### Finding the strain along [010] under uniaxial stress that gives ZrTiO4 (Pmmm) a wanted uniaxial stress

We want the uniaxial stress of ZrTiO4 (Pmmm) to come to -7.2 GPa, within 1.0 GPa, by changing the strain along [010] under uniaxial stress. Calculations with PBEsol in VASP show when it does. Only the settings -2.4, -1.2, +1.2 and +2.4 % are available for runs.

At +1.2 %, the first result is 4.5 GPa. The current value is too high. Since more stretching needs more tensile stress, we choose -2.4 %, and the result is -9.8 GPa.

Draw a straight line through the last two results: it hits the target near -1.7 %. The nearest setting we can use is -1.2 %, and it gives -4.8 GPa. The target -7.2 GPa falls between the results of the neighbouring settings -2.4 % and -1.2 %. Both are outside the tolerance, so no setting succeeds. The nearest is -1.2 % with -4.8 GPa, and a line through both results crosses the target at roughly -1.8 %.